## Log: volume per atom of Si5GeN8 (Pm) as a function of strain along [100] under uniaxial stress

I want to find the strain along [100] under uniaxial stress at which the volume per atom of Si5GeN8 (Pm) reaches 10.769 Å³, within 0.010 Å³, using PET-MAD-S 1.6 calculations in UPET. My runs have to be done at one of -3, -1.5, 0, +1.5 and +3 %.

First setting tried: 0 %. Result: 10.695 Å³. Result is too low. From physics, stretching a crystal usually gives it more volume. Next I ran +3 %, and it gave 10.838 Å³.

The last two runs, joined by a straight line, point to about +1.6 %. The closest I can take is +1.5 %, which gives 10.766 Å³. Good enough: the result is within tolerance, and I made three runs in total.